The aim is to establish the biaxial strain in the (001) plane for which the volume per atom of WMo3Se4S4 (Pm) lies within 0.04 Å³ of 17.69 Å³. To this end, runs at several settings were made with PBE+D3(BJ) in VASP. Calculations can be performed only at the following settings: -3, -2, -1 and 0 %.

A first calculation at 0 % yields 18.60 Å³. The next run uses -2 % and gives 18.00 Å³. This setting was chosen because the value so far was too high, and stretching a crystal usually gives it more volume. Drawing a straight line through the two most recent results, one expects the target at roughly -3.0 %. At -3 %, the nearest setting to this, the value is 17.71 Å³. The deviation from the target is within the tolerance, and the search ends here.